Searching films with (110) faces for a desired electron affinity

Our target is an electron affinity of 3.21 eV, within 0.08 eV, among 9 films with (110) faces. Candidates are calculated one at a time with PBE0@PBE in GPAW 26.7.0. All structures were taken from an earlier relaxation with PBEsol.

We start from the band gap values of the candidates, which earlier calculations have already provided.

| candidate | crystal structure | film | band gap (eV) |
|---|---|---|---|
| Cd2As2SeO6(110) | – | 11 Å, Se at the surface | 3.560 |
| In2AsP(110) | – | 9 Å, P at the surface | 2.131 |
| SiTe2(110) | I-42d | 20.0 Å | 2.174 |
| ZnSe(110) | zinc blende | 10.0 Å | 3.530 |
| Si2N2O(110) | Cmc2_1 | 18.8 Å | 6.051 |
| BaSrO2(110) | P4/mmm | 5.4 Å | 3.647 |
| ZnS(110) | zinc blende | 5.7 Å | 4.153 |
| Pb3TeSe2(110) | I4/mmm | 12.5 Å | 1.785 |
| ZnGeP2(110) | I-42d | 5.8 Å | 1.418 |

For films with (110) faces, earlier results indicate that the electron affinity is mostly smaller where the band gap is larger. We rely on this when choosing candidates.

1. The search starts with In2AsP(110), which gives 3.69 eV.
2. To bring the result down, we pick a crystal with a larger band gap, namely SiTe2(110) (2.174 eV), and obtain 4.00 eV.
3. Against expectation, the value for SiTe2(110) moved away from the target, so the band gap is only part of the picture. We continue nonetheless. Since the value is too high, the next candidate should have a larger band gap. We chose ZnSe(110), with 3.530 eV, and found 3.21 eV.

This meets the target of 3.21 eV within the tolerance, so the search ends with this crystal.